We search 15 crystals of space group R3m that contain selenium for one with an effective hole mass of 0.453 mₑ, within 0.020 mₑ, computing candidates one by one with PBEsol in Quantum ESPRESSO 7.5. Known values of the minimum direct gap, taken from earlier calculations, are given for all candidates in the table.

```
candidate,minimum direct gap (eV)
ZnCd3Te3Se,0.4
Mg2Zn3SeS4,1.7
SrMgTeSe,1.8
Zn2Cd3Se2S3,1.0
Mg3Cd2Te2Se3,0.5
Cd2SeS,0.6
MgZn4SeS4,1.6
LiAlSe2,0.8
NaSbSeO,1.8
ZnCd4Te4Se,0.4
Zn3Be2SeS4,2.7
Mg5Te4Se,1.9
Zn5Te4Se,0.7
Zn3Hg2SeS4,0.4
Mg4CdSe2S3,2.1
```

Among crystals of space group R3m that contain selenium, a larger minimum direct gap has mostly gone with a larger effective hole mass in earlier results, and the search uses this as a guide. Starting from ZnCd3Te3Se, the calculated effective hole mass is 0.137 mₑ. Since the result falls short, the next pick has a larger minimum direct gap: MgZn4SeS4 at 1.6 eV, yielding 0.402 mₑ. Below target, so we choose a larger minimum direct gap. SrMgTeSe (1.8 eV) gives 0.400 mₑ. With SrMgTeSe, the value moved away from the target despite the rule of thumb. Since minimum direct gap does not settle it alone, the search continues. Since the result falls short, the next pick has a larger minimum direct gap: Mg5Te4Se at 1.9 eV, yielding 0.460 mₑ. The search is therefore over: this crystal meets 0.453 mₑ.